At which biaxial strain in the (100) plane does the density of Si4SnC5 (I-4m2) come to 4.24 g/cm³, within 0.01 g/cm³? Calculations with GFN1-xTB, run in tblite 0.8.0, are used to settle this. Calculations are limited to a fixed set of settings, namely -1.5, -0.75, 0, +0.75 and +1.5 %.

At 0 %, the starting point, the result is 4.15 g/cm³. The value obtained so far is too low. Because stretching a crystal usually lowers its density, the search moves to -0.75 %, which gives 4.19 g/cm³.

From the last two points, a linear estimate places the target at roughly -1.69 %. The run at -1.5 %, the closest setting on offer, returns 4.24 g/cm³. The value is close enough to the target, and the workflow ends the search at this point.

All of these runs are collected in the following table, in the sequence in which they were carried out.

| strain (%) | density (g/cm³) |
|---|---|
| 0 | 4.15 |
| -0.75 | 4.19 |
| -1.5 | 4.24 |